The aim was to find the strain along [001] under uniaxial stress at which the volume per atom of Hf3NbO8 (I-42m) reached 11.094 Å³, within 0.007 Å³. This was done with PBE calculations in Quantum ESPRESSO 7.5. The calculations were restricted to the settings -1.5, -1, -0.5 and 0 %, and no other values were accessible.

The search began at 0 %, which gave 11.228 Å³. The result up to this point had been too high. As stretching a crystal usually gives it more volume, -0.5 % lay on the side that should correct this, and it gave 11.184 Å³. A straight line through the last two runs reached the target at about -1.52 %. The nearest available setting was -1.5 %, which gave 11.097 Å³. The search was therefore finished, having reached 11.094 Å³ within the tolerance.